**Pressure as a control on the lattice parameter a of BaTe (rock salt)**

Using PBEsol in SIESTA, we look for the pressure that brings the lattice parameter a of BaTe (rock salt) to 6.820 Å, allowing a tolerance of 0.006 Å. It should be kept in mind that the calculations were restricted to 0, 0.5, 1 and 2 GPa.

The first run, at 1 GPa, gives 6.878 Å.
The current value is too high, and the physics offers a clear guide here: pressure usually shortens the lattice parameters. Following this, the search turns to 2 GPa, where the value is 6.821 Å.
The value falls within the tolerance, and the search stops here, having used two runs.